Crystals that contain titanium screened by elastic constant C33

One candidate at a time, PET-MAD-S 1.6 calculations in UPET give the elastic constant C33 of 11 crystals that contain titanium until one reaches 437 GPa, within 20 GPa.

Earlier calculations give the formation energy of each candidate:

| candidate | structure | formation energy (eV/atom) |
|---|---|---|
| TiAl2Cu | P-6m2 | −0.2041 |
| ZrTi4N5 | I4/mmm | −1.9433 |
| TiSiGe2 | P-4m2 | 0.3369 |
| Ti2NbN3 | I4/mmm | −1.7032 |
| Ti2NbCN2 | I4/mmm | −1.5116 |
| TiZnI6 | R-3 | −0.8433 |
| TiRuGe | P4/nmm | −0.6078 |
| Hf2Ti2C3N | R3m | −1.3311 |
| TiNbSi2 | P4/mmm | −0.3842 |
| TiNb2MoN4 | P-6m2 | −1.1462 |
| Ti2Pt2SiGe | R3m | −1.0063 |

In earlier results on crystals that contain titanium, formation energies and elastic constants C33 mostly move in opposite directions: a higher formation energy, a lower elastic constant C33. That guides the choice.

Starting with Ti2Pt2SiGe gives 281 GPa.

Too low. A crystal with a lower formation energy comes next: Ti2NbCN2, at −1.5116 eV/atom. It gives 566 GPa.

Joining the last two results by a straight line points to a formation energy of roughly −1.2829 eV/atom. Hf2Ti2C3N lies nearest with −1.3311 eV/atom and yields 435 GPa.

With this result, the crystal sought is identified.